This section describes how I searched for the strain along [0001] under uniaxial stress at which the density of W2N3 (P6_3/mmc) equals 11.56 g/cm³ within 0.02 g/cm³, with calculations at the rVV10 level in the unnamed plane-wave code. Only 0, +1.2, +2.4 and +3.6 % can be used as settings.

Starting at +3.6 %, I obtain 11.42 g/cm³.

At this point the result was too low. It is known that stretching a crystal usually lowers its density, so the next run used +2.4 % and gave 11.55 g/cm³.

That is close enough to the target of 11.56 g/cm³, and no further runs were needed.